We calculate the substitution energy of 8 point defects in crystals that contain silicon one by one with PBE in VASP 6.6.1 until one lands within 0.10 eV of 1.71 eV. Earlier calculations give the change in volume per atom of each candidate, as listed below.

```
candidate  crystal structure                      defect  change in volume (%)
Mg2SiSnN4                 C2  Bi-doped, cell of 32 atoms                   1.8
Hf2Si2SeS               P4mm  Te-doped, cell of 24 atoms                  18.3
Si                   diamond  Ge-doped, cell of 54 atoms                   0.2
WSiC2                 P6_3mc   N-doped, cell of 32 atoms                  −0.6
Ti4Si3Ge                Fmmm  Ga-doped, cell of 32 atoms                  −0.1
Si3GeO8                   P1  Al-doped, cell of 24 atoms                   2.7
Si5Ge                   P3m1  Sb-doped, cell of 36 atoms                   1.5
Si2N2O                Cmc2_1  Bi-doped, cell of 30 atoms                   4.6
```

Within point defects in crystals that contain silicon, a larger change in volume per atom mostly means a higher substitution energy, as earlier results show. This trend steers the selection.

The first candidate is Bi-doped Mg2SiSnN4, with a substitution energy of 2.56 eV.

Too high. The next choice is N-doped WSiC2, with a smaller change in volume per atom of −0.6 %, and it returns −1.33 eV.

Fitting a straight line to the last two points gives a change in volume per atom of roughly 1.3 %. Of the remaining crystals, Sb-doped Si5Ge comes closest at 1.5 %. It yields 1.14 eV.

The search ends without a match. The results so far and the search rule put the wanted crystal at a change in volume per atom between 1.5 % and 1.8 %, but no untried candidate falls in that range. The closest result belongs to Sb-doped Si5Ge, at 1.14 eV.